### Finding the share of Mg replaced by Nb that gives MgO (rock salt) the wanted distance to the site's neighbours

Here the target is a distance to the site's neighbours of 2.0971 Å for MgO (rock salt), within 0.0060 Å, and the quantity we vary is the share of Mg replaced by Nb. Calculations are done with HSE06 in the unnamed code. Keep in mind that calculations are available only at 0, 3.7, 6.25 and 12.5 %, so the answer has to be one of these settings.

A first run at 3.7 % gives 2.2118 Å. The value is above the target. With only one point we cannot yet tell the direction, so we try 12.5 %, which gives 2.2172 Å. Moving away from the target tells us to reverse. A run at 0 % yields 2.1007 Å. The target is met within the tolerance, and the search is complete.